For YSb (rock salt), the share of Sb replaced by P was sought at which the density equalled 4.580 g/cm³ to within 0.080 g/cm³. All runs used PET-OMAD-S in UPET. No runs could be made outside the settings 0, 25, 50, 75 and 100 %.

The starting point was 0 %. The result was 6.120 g/cm³. Since the first run was already at the limit of the range and gave too high a value, the remaining settings all lay in one direction. 50 % was selected next. Result: 5.385 g/cm³. The step had not gone far enough. Going on to 75 % gave 4.976 g/cm³. A linear estimate from the last two results put the target at about 99 %. The run was made at 100 %, the closest setting, and gave 4.527 g/cm³. This was within the tolerance, and the search ended after four runs.